**Finding the thickness of a film with (110) faces at which InN (zinc blende) reaches a target electron affinity**

For InN (zinc blende), which thickness of a film with (110) faces brings the electron affinity to 4.76 eV? We accept a result within 0.02 eV. Calculations are done with PBE+rVV10L, using VASP 6.6.1. The structures used here come from an earlier relaxation with r2SCAN. The available settings are 5.4, 8.9, 12.5 and 16.1 Å. No other values can be run.

The first run is at 5.4 Å. It gives 4.58 eV. As the first run was made at an end of the range and fell short, there is just one direction left to explore. Trying 8.9 Å gives 4.77 eV. This meets the target of 4.76 eV. The search took two runs.